This section determines the strain along [100] under uniaxial stress required for Si2GeSnO8 (Immm) to reach a volume per atom of 9.492 Å³ within 0.005 Å³. All runs were performed in the chgnet package at the CHGNet 0.3.0 level. Only the settings -2, -1, 0, +1 and +2 % can be used for the runs.

The first run, at -1 %, gave 9.478 Å³. It is known that stretching a crystal usually gives it more volume. Because the current value is too low, 0 % was chosen next, and it yielded 9.501 Å³. Between -1 % and 0 %, two adjacent settings, the target of 9.492 Å³ is crossed, but neither result is close enough to it. The nearest value is 9.501 Å³, for 0 %. By linear interpolation, the target would be reached at about -0.4 %.